Finding the biaxial strain in the (001) plane at which Ni4SiGeO8 (F-43m) reaches a target density

Target: a density of 5.621 g/cm³ (tolerance 0.010 g/cm³) for Ni4SiGeO8 (F-43m), to be reached by adjusting the biaxial strain in the (001) plane. Method PBE, code Quantum ESPRESSO 7.5. Calculations are limited to -4.5, -3, -1.5 and 0 %.

Starting at 0 % gives 5.536 g/cm³. Stretching a crystal usually lowers its density. With the value too low, −3 % is the next setting, and it yields 5.720 g/cm³. A straight line through the last two runs reaches the target at about −1.4 %. The nearest available setting is −1.5 %, which gives 5.627 g/cm³. That meets the target of 5.621 g/cm³. Search complete.